# The biaxial strain in the (110) plane at which Nd2SbO2 (I4/mmm) reaches the wanted strain normal to the plane

The aim was a strain normal to the plane of 0.5 % for Nd2SbO2 (I4/mmm), within 0.1 %, by adjusting the biaxial strain in the (110) plane. All runs were PET-OMat-S calculations in UPET 0.3.1. The calculations can only be run at -2, -1, +1 and +2 %.

Starting at -2 %, I obtained 1.1 %. Because a crystal that is stretched in a plane usually gets thinner across it, a value that is too high tells you which side of the range to search. I therefore went to +1 % and got -0.5 %. Going by a straight line through the two most recent runs, the target should lie near -0.9 %. I used the nearest available setting, -1 %, which gave 0.5 %. That falls within the tolerance, so no further runs were needed.